### Determination of the pressure that yields a prescribed change in volume per atom in CdSe (wurtzite)

The pressure at which the change in volume per atom of CdSe (wurtzite) reaches −9.84 %, within 0.40 %, is sought here by calculations with PET-OMat-S in UPET. The settings considered here are restricted to 2, 4, 6 and 8 GPa.

At 8 GPa, a value of −12.27 % is obtained. The first calculation used the setting at one end of the range and gave a value below the target. The search was accordingly restricted to the remaining side, where 4 GPa yielded −7.22 %. A straight line through the last two runs reaches the target at about 6.1 GPa. The nearest available setting, 6 GPa, gives −9.93 %. The result is therefore sufficiently close to the target of −9.84 %, and no further runs were needed.